Among 15 films that contain phosphorus, we searched for one with an ionisation energy of 6.02 eV, within 0.03 eV, calculating the ionisation energy with HSE06@PBE in GPAW for one candidate at a time. Prior to these calculations, the structures were relaxed with PBEsol.

Earlier calculations had provided the band gap for every candidate, as summarised in the following table.

```
candidate          crystal structure                    film  band gap (eV)
GaAlP2(11-20)                   P3m1                  11.5 Å           2.21
Al2InP3(100)                   I-4m2                   5.9 Å           1.07
AlP(11-20)                  wurtzite                  13.5 Å           2.49
AlGa4InAs2P4(010)                 Cm                  11.9 Å           1.45
AlGa2As2P(010)                  Imm2                   5.9 Å           0.94
AlIn2SbP2(100)                  Imm2                   4.2 Å           2.05
Ag3SnP7(010)                  P2_1/m                  16.5 Å           0.61
AlGa2SbP2(11-20)                   –  8 Å, Sb at the surface           1.47
Al2B3P5(010)                      Cm                   3.4 Å           2.33
InP(110)                           –   8 Å, P at the surface           1.93
Al3Ga2As2P3(010)                  Cm                   7.8 Å           1.93
AlGa5P6(010)                      Cm                  17.3 Å           1.71
MgSiP2(010)                   Pna2_1                  12.1 Å           2.43
Cd4AsPCl2(11-20)                   –  9 Å, As at the surface           1.59
Ga4SbAsP2(010)                    Cm                   8.0 Å           1.57
```

Among films that contain phosphorus, a larger band gap had mostly gone with a higher ionisation energy in earlier results, and this was used to select the next candidate.

1. The calculation for AlIn2SbP2(100), the first candidate, yielded 5.47 eV.
2. To raise the result, we selected AlP(11-20), whose band gap of 2.49 eV was larger, and obtained 6.19 eV.
3. The last two results, joined by a straight line, pointed to a band gap of about 2.39 eV. Among those left, MgSiP2(010) was closest at 2.43 eV, and it gave 6.12 eV.
4. The result exceeded the target, so a candidate with a smaller band gap was calculated next. For GaAlP2(11-20), with 2.21 eV, the result was 6.01 eV.

The result met the target of 6.02 eV within the tolerance, and this crystal was taken as the one sought.